At which pressure does the lattice parameter c of Hf2SnSe6 (Immm) reach 12.52 Å, within 0.02 Å? Calculations with MACE-MPA-0 in MACE can answer this. Runs were possible at a fixed set of settings only. These were 0, 1, 2 and 4 GPa.

The search begins at 0 GPa, with a result of 12.73 Å. It is known that pressure usually shortens the lattice parameters. With the value too high, the search turns to 2 GPa. The result there is 12.53 Å. The target is reached, and the search ends after two runs.